## Searching crystals of space group P6/mmm for a target volume per atom

The aim is to find, among 11 crystals of space group P6/mmm, one with a volume per atom of 32.06 Å³ (tolerance 2.00 Å³). Candidates are calculated one by one using PBE in the unnamed code. Known values of mean atomic mass for all candidates:

```
candidate  mean atomic mass (u)
TaAl3O                    55.58
Al2H                      18.32
GaP                       50.35
TaN                       97.48
La3MgTe2                 116.04
Si2Ge2P                   46.48
K2Sc4Si                   40.87
GeAs5                     74.54
Y3N2                      58.95
RbAl2O3                   31.24
Cs2Ga                    111.85
```

Among crystals of space group P6/mmm, a higher mean atomic mass has mostly gone with a larger volume per atom in earlier results. The search used this as a guide.

First candidate: Cs2Ga, 52.85 Å³. As the result exceeds the target, the next candidate has a lower mean atomic mass. Y3N2 (58.95 u) yields 25.69 Å³. Taking the last two results as points on a straight line places the target at a mean atomic mass near 71.36 u. With 74.54 u, GeAs5 is the nearest remaining candidate. It gives 33.07 Å³. This crystal is therefore the one sought, and the search ends here.